This entry records a search among 14 crystals of space group Pm that contain selenium for one with a band gap of 0.19 eV, to within 0.03 eV. Candidates are calculated one after another using r2SCAN in the unnamed code. Structural relaxation was carried out separately, with PBEsol, before the present calculations.

The candidates and their known values of the mean atomic mass are listed below.

| candidate | mean atomic mass (u) |
|---|---|
| Ge5SnSe6 | 79.64 |
| AlAgSe2 | 73.20 |
| Sc4Te3Se3 | 79.95 |
| Sn2Pb6Te3Se5 | 141.14 |
| Ta3NbSe10 | 101.82 |
| Sn2Pb6Te2Se5S | 135.17 |
| Zn2Hg2TeSe3 | 112.06 |
| Sn2Pb6Se5S3 | 123.23 |
| TaVSe5 | 89.54 |
| Bi4Te3Se3 | 145.56 |
| Ga4Te3Se3 | 89.86 |
| Sn2Pb6TeSe5S2 | 129.20 |
| Cd3Ni3Se4 | 82.92 |
| Zn2CdHgTe2Se2 | 107.11 |

Earlier results for crystals of space group Pm that contain selenium show that those with a higher mean atomic mass mostly have a larger band gap. This trend guides the choice of candidates here. The first calculation, for Sn2Pb6Te2Se5S, yielded 0.42 eV. The value lies above the target. The next calculation was for Zn2Hg2TeSe3, which has a lower mean atomic mass (112.06 u), and the result was 0.00 eV. The straight line through the two latest results met the target at a mean atomic mass of about 122.51 u, and Sn2Pb6Se5S3, at 123.23 u, was the nearest candidate left. It gave 0.17 eV. The result matches the target of 0.19 eV, so this is the crystal that was looked for. The search took three runs.